# Finding the biaxial strain in its plane that gives WMoTe4 (single layer) a target minimum direct gap

At what biaxial strain in its plane does the minimum direct gap of WMoTe4 (single layer) come to 1.00 eV, within 0.01 eV? To find out, we ran PBE calculations in the unnamed plane-wave code at several settings. Runs are only possible at the following settings: -1.6, -0.8, 0, +0.8 and +1.6 %.

The search begins at +1.6 %, where the value is 0.94 eV. The first run used the setting at the very end of the range, and its result came out too low. That leaves only the settings on one side of it, so the next run used +0.8 %, which gave 1.00 eV. The result is within the tolerance, which completes the search after two runs.